This page records a search for the biaxial strain in the (0001) plane that brings the mean nearest-neighbour distance of Zn2SeS (P3m1) to 2.3564 Å (tolerance 0.0010 Å), using PBEsol in GPAW. The only settings available for runs are 0, +0.75, +1.5 and +2.25 %.

I began with 0 % and got 2.3493 Å. The result so far is too low. Since stretching a crystal usually moves its atoms apart, I moved to +1.5 %, which gives 2.3624 Å. By a straight line through the two latest results the target lies at about +0.81 %. At +0.75 %, the closest available, I get 2.3559 Å. This lies within the tolerance, which ends the search after three runs.